This search covers 13 films with (10-10) faces that contain copper. The aim is a work function of 4.80 eV, within 0.05 eV, calculated with PBE in GPAW, one crystal after another.

Earlier calculations give the mean nearest-neighbour distance for each candidate, listed in the table below.

| candidate | crystal structure | film | mean nearest-neighbour distance (Å) |
|---|---|---|---|
| CuAuGe2(10-10) | P-3m1 | 13.7 Å | 2.541 |
| CuSn(10-10) | NiAs type | 14.6 Å | 2.608 |
| InCuO2(10-10) | R-3m | 5.8 Å | 1.890 |
| BaCu(10-10) | P6_3/mmc | 3.9 Å | 2.759 |
| Cu3Sn(10-10) | P6_3/mmc | 9.7 Å | 2.589 |
| Cu3AuSn4(10-10) | P-3m1 | 7.4 Å | 2.616 |
| AlCu(10-10) | R-3m | 5.6 Å | 2.515 |
| CuPt(10-10) | R-3m | 6.3 Å | 2.594 |
| Al6Cu2Ru(10-10) | P-3m1 | 10.6 Å | 2.480 |
| CuSe(10-10) | NiAs type | 6.7 Å | 2.521 |
| Al6CuPt2(10-10) | P-3m1 | 14.3 Å | 2.510 |
| Al3Cu2(10-10) | P-3m1 | 14.4 Å | 2.481 |
| NiCu(10-10) | R-3m | 3.6 Å | 2.416 |

For films with (10-10) faces that contain copper, earlier results link a larger mean nearest-neighbour distance to a smaller work function in most cases. That guides which candidate comes next.

The calculation for InCuO2(10-10), our first pick, gives 5.55 eV. Since the value is too high, we try NiCu(10-10), which has a larger mean nearest-neighbour distance (2.416 Å). Result: 4.78 eV. This crystal is the one the search looks for, so it stops here.